The pressure at which the volume per atom of MgMnSe2 (P-4m2) reaches 24.960 Å³, within 0.040 Å³, was sought by calculations at the r2SCAN level with the unnamed code. No runs can be carried out except at 0, 0.5, 1 and 1.5 GPa.

At 0 GPa, a value of 25.643 Å³ was obtained in the first run. A value that is too high has been obtained up to this point. Since pressure lowers the volume per atom, the setting 0.5 GPa is selected next, and the result is 25.397 Å³. A straight line through the last two runs reaches the target at about 1.39 GPa. The nearest available setting, 1.5 GPa, was used next and gave 24.938 Å³. This lies within the tolerance, and the search is ended.